To determine the biaxial strain in the (0001) plane at which NiPd (R-3m) attains a mean nearest-neighbour distance of 2.635 Å, within 0.001 Å, a series of PBE calculations was carried out in the unnamed code. Calculations are available only at -1.5, -0.75, 0, +0.75 and +1.5 %, so the search is confined to these settings.

The first calculation, at -0.75 %, gives 2.632 Å.

To learn how the value responds, a second run at 0 % follows the first, too low, result. It gives 2.629 Å.

A straight line through the last two results reaches the target at about -1.50 %. The nearest available setting is -1.5 %, which gives 2.635 Å.

This is close enough to the target of 2.635 Å, and the search ended after three runs.